Candidates for a given substitution energy among point defects in crystals that contain lithium

The question addressed is which of 11 point defects in crystals that contain lithium has a substitution energy of 3.7 eV, within 0.2 eV. The substitution energy is calculated one candidate at a time with PBEsol in the unnamed plane-wave code.

The following table lists the change in volume per atom of the candidates, taken from earlier calculations.

| candidate | crystal structure | defect | change in volume (%) |
|---|---|---|---|
| LiLa2FeO6 | R-3 | F-doped, cell of 40 atoms | 0.168 |
| NaLiAl2O4 | C2/m | Ag-doped, cell of 32 atoms | 2.541 |
| Li3AsO4 | Pmn2_1 | Cl-doped, cell of 32 atoms | 5.495 |
| LiCdPt6 | P4/mmm | Ni-doped, cell of 32 atoms | -1.534 |
| Li2FeCoO4 | R-3m | Cd-doped, cell of 32 atoms | 4.984 |
| NaLi4F5 | I4/mmm | Zn-doped, cell of 50 atoms | 4.019 |
| LiNb3O8 | Cmcm | Pb-doped, cell of 48 atoms | -0.657 |
| LiMg7 | P-6m2 | Cu-doped, +0.5% biaxial strain in the (0001) plane, cell of 24 atoms | -2.169 |
| LiAg2Sn | Heusler | Hf-doped, cell of 32 atoms | 0.462 |
| Ca3LiMgB3N6 | R-3m | O-doped, cell of 28 atoms | 0.444 |
| Li6BrClO2 | P4/mmm | Mg-doped, cell of 30 atoms | 4.814 |

The selection is guided by a trend seen in earlier results for point defects in crystals that contain lithium: where the change in volume per atom is larger, the substitution energy is mostly higher as well.

A first calculation was made for Ni-doped LiCdPt6, giving 0.5 eV.

The value is too low. The search moves to a larger change in volume per atom. For Zn-doped NaLi4F5, with 4.019 %, the result is 5.0 eV.

The linear estimate based on the last two results is a change in volume per atom of about 2.415 %. Since Ag-doped NaLiAl2O4, with 2.541 %, comes nearest among the remaining candidates, it was chosen, and 3.7 eV was found.

With this result, the crystal sought is identified, and the search is stopped.